Target: an effective hole mass of 0.35 mₑ, within 0.04 mₑ, among 9 crystals that contain sulfur. Calculations run one candidate at a time, with TASK in GPAW. Before these runs, all structures were relaxed using HSE06.

Known band gap of the candidates, taken from earlier calculations:

| candidate | band gap (eV) |
|---|---|
| YScAg2S4 (Cmm2) | 1.68 |
| YInS2 (R3m) | 1.85 |
| ScInS2 (R3m) | 0.94 |
| GaInCu2S4 (I-42m) | 1.08 |
| AlCd2AgS4 (I-42m) | 2.75 |
| Cu2GePbSe2S2 (C2) | 1.29 |
| HfCdCu2S4 (I-42m) | 1.70 |
| AlGaTeS2 (P4_3) | 3.33 |
| Ba3Se2S (Immm) | 3.46 |

In crystals that contain sulfur, band gap is a useful guide, since earlier results mostly pair a larger band gap with a larger effective hole mass. The first candidate is GaInCu2S4. Its effective hole mass comes out as 0.55 mₑ. Since the value is too high, ScInS2 is tried next for its smaller band gap of 0.94 eV. It gives 0.34 mₑ. Close enough to 0.35 mₑ, so this crystal is the one looked for.